The aim is to find the share of O replaced by S that brings the lattice parameter a of Zr2HfTiO8 (C222) to 6.40 Å, within 0.07 Å. Each run is a SevenNet-l3i5 calculation in SevenNet. For reference, the available settings are 0, 25, 75 and 100 %, and no others.

A first run is made at 0 %. The result is 5.62 Å. Since the first run already used the outermost setting and fell short, only one side of the range is left to try. With 75 %, the value comes out at 7.00 Å. A straight line through the last two runs reaches the target at about 42 %. The nearest available setting is 25 %, which gives 6.38 Å. This lies within the tolerance, so the search ends after three runs.